The question was which of 14 crystals that contain nitrogen would give a band gap of 4.111 eV, with a tolerance of 0.200 eV. Candidates were calculated one after the other with PBE+D3(BJ) in SIESTA. Earlier calculations had given the mean nearest-neighbour distance for every candidate. The values were as follows.

<table>
<tr><th>candidate</th><th>structure</th><th>mean nearest-neighbour distance (Å)</th></tr>
<tr><td>LuCuIN</td><td>P3m1</td><td>2.19</td></tr>
<tr><td>Sn3N4</td><td>I-43d</td><td>2.11</td></tr>
<tr><td>AlIn3As3N</td><td>P3m1</td><td>2.38</td></tr>
<tr><td>MgSnN2</td><td>P3m1</td><td>2.07</td></tr>
<tr><td>AlB3N4</td><td>P-43m</td><td>1.64</td></tr>
<tr><td>MgSiN2</td><td>Pna2_1</td><td>1.83</td></tr>
<tr><td>Ga3As2N</td><td>I-4m2</td><td>2.27</td></tr>
<tr><td>GaAlN2</td><td>P3m1</td><td>1.91</td></tr>
<tr><td>GaInN2</td><td>R3m</td><td>2.02</td></tr>
<tr><td>GaAlN2</td><td>R3m</td><td>1.91</td></tr>
<tr><td>LiAlSi2N4</td><td>I-4</td><td>1.80</td></tr>
<tr><td>Al2PN</td><td>P3m1</td><td>2.03</td></tr>
<tr><td>Si3N4</td><td>I-43d</td><td>1.75</td></tr>
<tr><td>Al3As2N</td><td>I-4m2</td><td>2.22</td></tr>
</table>

Among crystals that contain nitrogen, earlier results indicated that the band gap was mostly smaller where the mean nearest-neighbour distance was larger. The search was guided by this.

1. The first candidate was GaAlN2 (P3m1), whose band gap came out at 2.887 eV.
2. Since the value was too low, the next candidate had a smaller mean nearest-neighbour distance. This was Si3N4, with a mean nearest-neighbour distance of 1.75 Å, and it gave 3.996 eV.

With this result close enough to 4.111 eV, the search among the crystals was complete.